Biaxial strain in the (0001) plane as a handle on the volume per atom of VSeS (P-6m2)

The question is at which biaxial strain in the (0001) plane the volume per atom of VSeS (P-6m2) reaches 17.183 Å³, within 0.050 Å³. I answered it with PBE+D3(BJ) calculations in VASP 6.6.1. Only -2, -1, 0, +1 and +2 % are available as settings for the runs, so intermediate values can't be checked directly.

I started at 0 % and got 17.699 Å³. The current value is too high, and stretching a crystal usually gives it more volume. That makes -2 % the sensible next step. It gave 17.192 Å³. That sits within the tolerance of the target, so no further runs are needed. Total: two runs.